To locate the share of Sb replaced by Bi at which Sb2Te3 (R-3m) attains a lattice parameter b of 4.3362 Å within 0.0060 Å, we performed r2SCAN+D3(BJ) calculations in the unnamed plane-wave code at several settings. The setup permits computations at 0, 25, 50, 75 and 100 %, and no further settings are included in the series.

Starting at 25 %, we obtain 4.3048 Å. Since the value is too low and a single point cannot indicate which way to proceed, a second run at 75 % follows. It gives 4.3620 Å. A linear estimate based on the two latest runs puts the target near 52 %. Running at 50 %, the nearest available setting, we obtain 4.3325 Å. The result therefore agrees with the target of 4.3362 Å within the tolerance, and no further runs are needed.